## A search among crystals of space group P-4m2 for a given refractive index

We want to find, among 12 crystals of space group P-4m2, one whose refractive index is 2.06 to within 0.02. Each candidate is calculated in turn with PBEsol in VASP. We start from the band gap of each candidate, which earlier calculations provide, as shown in the following table.

| candidate | band gap (eV) |
|---|---|
| Be4Te3Se | 1.7 |
| CsNaMgSe2 | 1.4 |
| ZnBeS2 | 2.9 |
| YGaN2 | 0.4 |
| Sr2CdSe2F2 | 1.9 |
| Al2Ga3InN6 | 1.5 |
| CsKMgSe2 | 1.5 |
| CsKMgS2 | 2.0 |
| CsRbMgSe2 | 1.3 |
| Mg2SeS | 2.7 |
| AlGa2InP4 | 1.3 |
| YInN2 | 0.5 |

To pick candidates, we rely on what earlier results for crystals of space group P-4m2 show: those with a larger band gap mostly have a lower refractive index.

1. A first calculation for Sr2CdSe2F2 gives a refractive index of 2.25.
2. The target lies below this value. The next crystal should have a larger band gap, and CsKMgS2, at 2.0 eV, is chosen. Its result is 2.06.

That matches the target of 2.06 closely enough, and this crystal is the one the search was after.